Among 12 boron interstitials, one with a defect formation energy of −1.0 eV, within 0.2 eV, is sought. Candidates are calculated one at a time with PBEsol in VASP. Values of maximum shift of a host atom for the candidates, taken from earlier calculations:

| candidate | crystal structure | defect | max. shift of a host atom (Å) |
|---|---|---|---|
| PtSi | Pnma | B interstitial, cell of 33 atoms | 0.3 |
| CsSi | Cmcm | B interstitial, cell of 37 atoms | 0.8 |
| ZrZn2 | cubic Laves | B interstitial, cell of 25 atoms | 0.6 |
| ZrCu5 | F-43m | B interstitial, cell of 25 atoms | 0.5 |
| NbB2 | P6/mmm | B interstitial, cell of 25 atoms | 0.7 |
| Pd | hcp | B interstitial, cell of 37 atoms | 0.1 |
| Ti2NO | R-3m | B interstitial, cell of 29 atoms | 1.4 |
| Li11Mg | P-6m2 | B interstitial, cell of 49 atoms | 0.1 |
| OsB2 | Pmmn | B interstitial, cell of 25 atoms | 0.2 |
| Al4CuRu | P4/mmm | B interstitial, cell of 25 atoms | 0.2 |
| Al5CuMo2 | P4/mmm | B interstitial, cell of 33 atoms | 0.1 |
| ZrB2 | P6/mmm | B interstitial, cell of 25 atoms | 0.7 |

Among boron interstitials, those with a larger maximum shift of a host atom have mostly had a higher defect formation energy in earlier results, and the choice of candidates follows this.

The search starts with the B interstitial in Ti2NO, whose defect formation energy comes out as 3.2 eV. Too high, hence a smaller maximum shift of a host atom. The B interstitial in NbB2, at 0.7 Å, gives 7.3 eV. The B interstitial in NbB2 moved the result away from the target, so the maximum shift of a host atom is not the only factor. The search continues. Since the value is too high, the search moves to a smaller maximum shift of a host atom: the B interstitial in Pd (0.1 Å), giving −1.1 eV. This crystal meets the target −1.0 eV within the tolerance and ends the search after three runs.